### A target elastic constant C11 among crystals of space group P3m1

The search covers 12 crystals of space group P3m1 and seeks an elastic constant C11 of 97.62 GPa, within 10.00 GPa. The elastic constant C11 of each candidate is calculated separately with PET-OMat-S in UPET.

The following table reports the mean nearest-neighbour distance of each candidate from earlier calculations.

```
candidate     mean nearest-neighbour distance (Å)
MgZnHgTe3                                    2.76
Si6Ge7Sn2C                                   2.37
Ga3In3Sb2As4                                 2.62
MgHg5Te3Se3                                  2.75
Ta2NbMoP4                                    2.52
ZrWN                                         2.18
NbCrW2N4                                     2.15
AlIn2As3                                     2.57
RuW3N4                                       2.01
CoNiPt2                                      2.54
TiCuAg                                       2.70
InAgAu2Sb                                    2.84
```

For crystals of space group P3m1, earlier results indicate that the mean nearest-neighbour distance and the elastic constant C11 mostly move in opposite directions: a larger mean nearest-neighbour distance tends to accompany a smaller value of elastic constant C11. The choice of candidates follows this.

First, ZrWN is calculated, giving an elastic constant C11 of 365.55 GPa. This result is too high, so the next candidate has a larger mean nearest-neighbour distance: Ga3In3Sb2As4, with 2.62 Å. It gives 80.66 GPa. From a linear estimate, the target corresponds to a mean nearest-neighbour distance of about 2.59 Å. The search continues with AlIn2As3, whose mean nearest-neighbour distance of 2.57 Å is nearest, and obtains 96.40 GPa. The crystal therefore meets the requirement, and no further candidate is examined.